Out of 12 crystals that contain antimony, we want the one with a minimum direct gap of 1.582 eV within 0.100 eV. The minimum direct gap comes from GLLB-SC calculations in GPAW, done candidate by candidate. We did not relax the structures again here. They come from an earlier relaxation with PBEsol. The table below lists the mean atomic mass of each candidate, which is already known.

| candidate | mean atomic mass (u) |
|---|---|
| Ta3SbO10 (Pm) | 58.90 |
| Al4Sb3P (P-4m2) | 63.02 |
| Al2GaSb3 (Imm2) | 81.49 |
| AlIn3Sb4 (P-4m2) | 107.31 |
| Cs2AgSbCl6 (Fm-3m) | 70.81 |
| InAlSb2 (F-43m) | 96.33 |
| Al2Ga2SbAsP2 (Cm) | 56.51 |
| Na3SbSe4 (I-43m) | 63.33 |
| Cs3Sb (Fm-3m) | 130.12 |
| GaSb (zinc blende) | 95.74 |
| Li3Sb (Fm-3m) | 35.65 |
| BiSbTe2S (Pm) | 123.60 |

For crystals that contain antimony, earlier results show a minimum direct gap that is mostly smaller where the mean atomic mass is higher. We let this guide which candidate to try. We begin with Cs2AgSbCl6 and obtain 3.322 eV. That is too high, so next we take a crystal with a higher mean atomic mass: InAlSb2, whose mean atomic mass is 96.33 u. It gives 1.120 eV. The linear estimate says a mean atomic mass of about 90.98 u. We pick GaSb, whose mean atomic mass of 95.74 u is the closest available, and obtain 0.338 eV. The value for GaSb moved the wrong way, which shows that the mean atomic mass is not the whole story. We keep going. To bring the value up we choose a lower mean atomic mass: Al2GaSb3 has 81.49 u and gives 1.650 eV. This is close enough to the target of 1.582 eV, and the search ends with this crystal after four runs.